At what pressure does ZnGeO2 (C2/m) reach a minimum direct gap of 2.769 eV, to within 0.010 eV? I run HSE06@PBE calculations in GPAW 26.7.0 to answer that. The structures come from an earlier relaxation with rev-vdW-DF2, not with the method used here. I can run the calculations at 0, 1.5, 3, 4.5 and 6 GPa and at no other settings.

The first run, at 0 GPa, gives 2.550 eV. A value below the target came from the very first run, which used an extreme setting. Only the settings on the opposite side are left, and 1.5 GPa is tried next, giving 2.613 eV. The last step goes the right way but not far enough, so I move on to 3 GPa. It gives 2.671 eV. A straight line through the last two runs reaches the target at about 5.5 GPa. The nearest setting available is 6 GPa, and it gives 2.776 eV. This lies within the tolerance, so I stop the search.